The target is a volume per atom of 16.314 Å³ for Al9CuAg2 (P4/mmm), within 0.020 Å³. The setting to vary is biaxial strain in the (001) plane. Each run uses r2SCAN in VASP 6.6.1. The settings at which a calculation may be performed are restricted to 0, +0.8, +1.6 and +2.4 %.

The search begins at 0 %. There the value is 15.839 Å³. So far the result was too low. It is known that stretching a crystal usually gives it more volume. That pointed to +0.8 % as the next setting. The run gave 15.990 Å³. A straight line through the last two runs reaches the target at about +2.52 %. The nearest available setting is +2.4 %. It gives 16.314 Å³. The run at +2.4 % gives 16.314 Å³. This meets the target of 16.314 Å³. The search took three runs.

All runs are collected in the table below. The order is the order of calculation.

| strain (%) | volume per atom (Å³) |
|---|---|
| 0 | 15.839 |
| 0.8 | 15.990 |
| 2.4 | 16.314 |